The aim is to find the biaxial strain in its plane at which the electron affinity of WS2 (single layer) reaches 4.1 eV, within 0.1 eV. Calculations with HSE06 in VASP are used to answer this. The atomic positions and cell shapes were optimized in advance with another method, LDA. Calculations are available only at the settings -1.5, 0, +1.5 and +3 %.

Starting at +1.5 %, the calculation produces 3.8 eV. A second point is needed, as the value is too low but one run cannot show which way to go. At 0 %, the result is 3.5 eV.

From the last two runs, a linear estimate puts the target at roughly +3.0 %. At +3 %, the nearest setting available, the result is 4.1 eV. Since this value is within the tolerance of the target value, no further runs are needed.